We have 11 crystals that contain arsenic and want the one whose maximum zone-centre phonon frequency without LO shift is 596.3 cm⁻¹, within 20.0 cm⁻¹. Each candidate gets its own PET-OMat-S calculation in UPET, one after another. Each candidate's mean atomic mass is already available, as listed here:

```
candidate	structure	mean atomic mass (u)
Mg4As2S	P4/mmm	39.9
Nb4AsP3	Pmm2	67.4
LaAs	rock salt	106.9
MgIrAs2	R3m	91.6
GaIn3Bi3As	Pmm2	139.5
InAgAsCl	I2_12_12_1	83.3
AlIn6As3P4	R3m	76.0
Sn6SbAs3	R-3m	105.9
Al2GaAsN4	I-42m	31.8
Ga2SbAs	P-4m2	84.0
CaIr2As2	I4/mmm	114.9
```

Among earlier results for crystals that contain arsenic, those with a higher mean atomic mass mostly have a lower maximum zone-centre phonon frequency without LO shift, so that is what guides the choice here.

Beginning with GaIn3Bi3As, we get a maximum zone-centre phonon frequency without LO shift of 181.1 cm⁻¹. We're below the target, so we pick Al2GaAsN4, whose mean atomic mass of 31.8 u is lower. That gives 621.6 cm⁻¹. The linear estimate from the last two results is a mean atomic mass of about 38.0 u. Of those left, Mg4As2S is nearest, with 39.9 u, and it comes out at 316.4 cm⁻¹. We were aiming for 596.3 cm⁻¹, and combining everything computed so far with the rule we searched by, the wanted crystal should have a mean atomic mass between 31.8 u and 39.9 u. The trouble is that no untried candidate lies in that range. Across three runs, the closest value was 621.6 cm⁻¹, for Al2GaAsN4.